This page tracks a search: what biaxial strain in the (0001) plane brings the band gap of AlInAsP (R3m) to 1.13 eV, to within 0.01 eV? The calculations use PBEsol in Quantum ESPRESSO 7.5. We can run the calculations only at 0, +1, +2 and +3 %.

Starting at 0 %, we obtain 1.15 eV. Our first run sits at an extreme setting, and its value comes out too high. Only settings on one side remain, so we try +1 % next, which gives 1.09 eV. No setting reaches 1.13 eV within the tolerance. The target lies between the results for 0 % and +1 %, but neither comes close enough. The closest is 0 %, with 1.15 eV. A straight line between the two results reaches 1.13 eV at about +0.3 %.